Our target is a density of 9.76 g/cm³, with a tolerance of 0.30 g/cm³, somewhere among 11 crystals of four elements. We calculate the candidates one by one with PBEsol in VASP 6.6.1. The following table gives the known mean atomic mass of each candidate.

```
candidate    structure  mean atomic mass (u)
Li4Zn4PN3        P-43m                  30.2
HfTi2VO8          Pmmm                  37.8
Ta3Nb2Si2C3       Imm2                  82.1
Al2InAs2P         Imm2                  58.3
SrEuTi2O6        Fm-3m                  43.1
CoNiPt2Si4          Pm                  77.5
LaTaCd2N4        I-4m2                  75.1
SrCaNb2O6       P4/mmm                  41.0
HfInFeCo         F-43m                 102.0
AlGaInP3            Cm                  50.7
RbKMn2O3          R-3m                  40.3
```

For crystals of four elements, earlier results suggest that the density is mostly higher when the mean atomic mass is higher. The choice of candidates follows this trend.

First up is HfInFeCo, with a result of 11.74 g/cm³.

The target lies below this result, so the search continues with Ta3Nb2Si2C3, which has a lower mean atomic mass of 82.1 u. It yields 10.31 g/cm³.

The linear estimate from the last two results is a mean atomic mass of about 74.4 u. We take LaTaCd2N4, the nearest candidate left with 75.1 u, and obtain 8.92 g/cm³.

Drawing a straight line through the last two results, we expect the target near a mean atomic mass of 79.3 u. The closest remaining candidate is CoNiPt2Si4 at 77.5 u, which gives 9.76 g/cm³.

That settles it after four runs: this crystal is the one we were looking for.